The task is to find the number of layers at which GaSe (R3m) has a band gap of 1.498 eV. A result within 0.050 eV counts. We use PBE+D3(BJ) in GPAW. Keep in mind that we cannot pick any setting we like. Runs exist for 1, 2, 3 and 4 layers and nothing else.

First try: 1 layer. This gives 2.059 eV. We started at the extreme setting. The value was too high. So we can only move in one direction, and 3 layers comes next. It gives 1.249 eV.

Now the target is bracketed. It falls between the values at 1 layer and 3 layers. We run at 2 layers, in between. The result is 1.502 eV. That is within the tolerance, so the search ends.

The runs above are summarised below. Read the table from top to bottom to follow the order of work.

<table>
<tr><th>layers</th><th>band gap (eV)</th></tr>
<tr><td>1</td><td>2.059</td></tr>
<tr><td>3</td><td>1.249</td></tr>
<tr><td>2</td><td>1.502</td></tr>
</table>